# Selection of crystals that contain selenium by band gap

Which of 13 crystals that contain selenium has a band gap of 0.912 eV, to within 0.090 eV? To answer this, the band gap is calculated for individual candidates in turn, using HSE06 in VASP. All crystal structures had been relaxed with PBE before the present calculations were made.

The table below lists the known mean atomic mass for each candidate.

| candidate | structure | mean atomic mass (u) |
|---|---|---|
| NaHf2CuSe5 | Cmcm | 93.15 |
| Y2MnSe4 | spinel | 78.38 |
| BeHg2Te2Se | I-4m2 | 124.06 |
| HoSe | rock salt | 121.95 |
| SnPbSeS | R3m | 109.24 |
| Zn6TeSe5 | P3m1 | 76.23 |
| RuPbSe4 | Cmmm | 104.03 |
| ZnSnTeSe | P3m1 | 97.67 |
| Sr4ScNbSe8 | C2/m | 80.01 |
| MgCdSe2 | P3m1 | 73.66 |
| Hg5TeSe4 | I-4m2 | 144.64 |
| RuSnSe4 | Cmmm | 89.28 |
| Mg2SeS | P-4m2 | 39.91 |

Earlier results for crystals that contain selenium show that those with a higher mean atomic mass mostly have a smaller band gap. This guides the choice of the next candidate.

A first calculation, for BeHg2Te2Se, gives 0.622 eV. Since the result falls short of the target, the next candidate should have a lower mean atomic mass. This is HoSe (121.95 u), which gives 0.000 eV. The result for HoSe moved away from the target, contrary to the rule of thumb. This indicates that the mean atomic mass is not the sole factor. The search continues. With the result too low, a candidate with a lower mean atomic mass is selected, namely ZnSnTeSe at 97.67 u. It yields 0.918 eV. The search is therefore complete, with this crystal as the result after three runs.